**Finding the pressure that gives Au4SnPbP4 (Amm2) a target mean nearest-neighbour distance**

The aim is to find the pressure at which Au4SnPbP4 (Amm2) has a mean nearest-neighbour distance of 2.363 Å (tolerance 0.001 Å). Calculations were run with r2SCAN in the unnamed code. The available settings are limited to 0, 1, 2 and 4 GPa.

Run 1 is at 2 GPa and gives 2.375 Å. The value so far is too high. Since pressure usually brings the atoms closer together, the next run used 4 GPa, which gave 2.363 Å. As this is close enough to the target of 2.363 Å, no further runs were needed.